At which biaxial strain in the (0001) plane does the band gap of Zn2GeSnO6 (R3) come to 1.188 eV, within 0.010 eV? We determine this with PBE in the unnamed plane-wave code. Only the settings 0, +1, +2 and +3 % are open to calculation.

At +1 %, the first run yields 1.124 eV. The value is too low. With only one run we cannot tell the direction, so we try +2 % as well and obtain 1.035 eV. A linear estimate from the last two runs places the target near +0.3 %. We run at 0 %, the closest setting available, and obtain 1.195 eV. With this value inside the tolerance, no further run is needed.